### Which pressure gives Li2Te (antifluorite) the desired lattice thermal conductivity at 300 K

For Li2Te (antifluorite), we search for the pressure that gives a lattice thermal conductivity at 300 K of 15.0 W/(m K) within 0.3 W/(m K). The runs use PBEsol in Quantum ESPRESSO. Calculations are available only at 0, 1.5, 3 and 4.5 GPa.

Run one uses 0 GPa and gives 8.4 W/(m K). The search began at an end of the available settings. That result falls short of the target. The next candidate is 3 GPa, on the only side left. It yields 13.2 W/(m K).

The last two runs suggest, by a straight line, about 4.1 GPa. The closest setting we can use is 4.5 GPa. It yields 15.1 W/(m K). This is within the tolerance of the target, so the search stops.